Using PBEsol in VASP 6.6.1, candidates from 10 crystals that contain germanium are calculated one after another until one has an effective electron mass of 0.6 mₑ, within 0.1 mₑ.

Known minimum direct gap of the candidates, from earlier calculations, is listed below.

```
candidate     structure  minimum direct gap (eV)
CsRbGe2Cl6       P4/mmm                      0.6
Ti3GeO8              P2                      2.5
Mg2Cd2SiGeO8       Imm2                      1.7
ZnSi2GeO6            R3                      3.3
TiGeO4             Cmmm                      1.2
Li2GeSe3           Imm2                      0.7
Si4Ge              R-3m                      1.2
Ti2GeSnO8          Cmm2                      1.6
Ag2GeS3          Cmc2_1                      0.6
GeC                R-3m                      1.7
```

Earlier results show a pattern for crystals that contain germanium. Those with a larger minimum direct gap mostly also have a larger effective electron mass, which guides the next pick.

The search starts with Li2GeSe3, which gives 0.3 mₑ.

Below the target. A larger minimum direct gap is tried with TiGeO4 (1.2 eV), which gives 0.6 mₑ.

This crystal is the one looked for, found after two runs.